Using VASP with r2SCAN, I went through 15 crystals that contain arsenic one at a time to find one with a band gap of 0.68 eV, within 0.09 eV. All structures come from an earlier relaxation with PBEsol. Here is the known mean atomic mass for every candidate:

```
candidate,structure,mean atomic mass (u)
Ga2In2Sb3As,R3m,101.16
AgAsF4,Pmn2_1,43.13
In4AsP3,Cm,78.39
Mn2Cu2AsP,P4mm,57.14
Al4SbAs2P,Cm,51.31
AlGaIn2AsP3,Cm,61.77
Al2Ga5SbAs6,R3m,69.56
In5As2P3,I-4m2,81.69
Al5As3P2,Cm,42.16
NiRhAs,P4/nmm,78.84
In5Sb2AsN2,C2,92.06
Ga3SbAs2,P3m1,80.13
In6As4PN,Pmm2,86.13
Al2Ga3SbAs4,R3m,68.46
AlAsO4,P-42_1m,27.65
```

The choice leans on earlier results for crystals that contain arsenic, where a higher mean atomic mass has mostly meant a smaller band gap.

Candidate 1 is AlGaIn2AsP3, with a band gap of 1.55 eV.

That's too high, so next is a crystal with a higher mean atomic mass: In5As2P3, at 81.69 u. It gives 0.69 eV.

That matches the target of 0.68 eV, and the search is done after two runs.